Finding the biaxial strain in the (0001) plane that gives SiGeSn2 (R3m) the wanted mean nearest-neighbour distance

The aim is to find the biaxial strain in the (0001) plane at which SiGeSn2 (R3m) has a mean nearest-neighbour distance of 2.6515 Å, to within 0.0020 Å. Each run uses PBE in VASP. Only the settings 0, +1.2, +2.4 and +3.6 % can be computed.

Starting at 0 %, the calculation returns 2.6444 Å. It is established that stretching a crystal usually moves its atoms apart. With the value so far too low, the search continues at +2.4 %. The result is 2.6638 Å. By a linear estimate from the two most recent runs, the target lies at about +0.9 %. At +1.2 %, the nearest available setting, the result is 2.6562 Å. No setting meets the tolerance. The target of 2.6515 Å lies between the results for 0 % and +1.2 %, which are neighbouring settings, but neither result is close enough. The closer is +1.2 %, with 2.6562 Å. A straight line between the two results reaches the target at about +0.7 %.